Our question: which of 16 crystals of space group P4/mmm that contain ruthenium has an elastic constant C13 of 140 GPa, within 4 GPa? We calculate the elastic constant C13 for one candidate at a time, with PET-OMat-S in UPET.

Before we start, here is the mean nearest-neighbour distance of each candidate, taken from earlier calculations.

| candidate | mean nearest-neighbour distance (Å) |
|---|---|
| Co5NiRu2 | 2.4973 |
| ZrRuSi2 | 2.7657 |
| NbRu6Mo | 2.7144 |
| TiNb4Ru5 | 2.7263 |
| PdRuMo2 | 2.5878 |
| Nb4Co4NiRu | 2.6133 |
| Al4CoPtRu2 | 2.5618 |
| SrRuNO2 | 2.1169 |
| TaRu3Si2 | 2.5604 |
| NbCo2Ru | 2.6395 |
| Ga2RhRu | 2.6238 |
| VNi2RuSi8 | 2.3786 |
| NiRu | 2.5884 |
| Co2PdRu | 2.5450 |
| Fe6RuGe | 2.4984 |
| Ta3AlRu2 | 2.7604 |

We can use a trend seen in crystals of space group P4/mmm that contain ruthenium. Those with a larger mean nearest-neighbour distance mostly have a higher elastic constant C13.

1. We start with NbRu6Mo. The result is 217 GPa.
2. Too high, so the next pick has a smaller mean nearest-neighbour distance. That is VNi2RuSi8, at 2.3786 Å, and it comes out at 122 GPa.
3. A linear estimate gives a mean nearest-neighbour distance of about 2.4422 Å. We choose Co5NiRu2, whose mean nearest-neighbour distance of 2.4973 Å is the closest remaining. The calculation gives 137 GPa.

We have found the crystal we were looking for. The search is over.